## Thickness of a hydrogen-capped film with (11-20) faces and the ionisation energy of SiC (wurtzite)

Using GPAW 26.7.0 with HSE06@PBE, runs for SiC (wurtzite) at different values of thickness of a hydrogen-capped film with (11-20) faces are made until the ionisation energy comes within 0.010 eV of 5.639 eV. No relaxation was part of these runs. The structures had already been relaxed with PBEsol. Available settings for the runs: 6.2, 7.7, 9.2 and 10.8 Å, and no others.

A first run is made at 9.2 Å and gives 5.695 eV. The value lies above the target. Since one run cannot tell which direction helps, a second is made at 7.7 Å, with 5.782 eV. Since the value moved the wrong way, 10.8 Å, on the other side, is tried next and gives 5.638 eV. That is within tolerance, so the search stops here.